Using PET-OMAD-S in UPET, I went through 10 crystals of the NiAs type one at a time to find one with a shear modulus of 4.63 GPa, allowing 1.00 GPa. The table below lists the volume per atom of each candidate, taken from earlier calculations.

\begin{tabular}{lr}
\hline
candidate & volume per atom (Å³) \\
\hline
NiSb & 16.9 \\
AlAg & 16.1 \\
BiSb & 31.7 \\
InAs & 23.0 \\
AuSn & 22.5 \\
RhSn & 18.7 \\
CdO & 13.2 \\
InP & 20.7 \\
HgTe & 27.5 \\
RhBi & 20.6 \\
\hline
\end{tabular}

I relied on a trend seen in earlier results for crystals of the NiAs type: a larger volume per atom mostly came with a lower shear modulus.

I started with InP, which gave 22.77 GPa. Too high, so I moved to a larger volume per atom and tried HgTe, whose volume per atom is 27.5 Å³. The result was 5.25 GPa. The result was within the tolerance, so the search among the crystals ended here after two runs.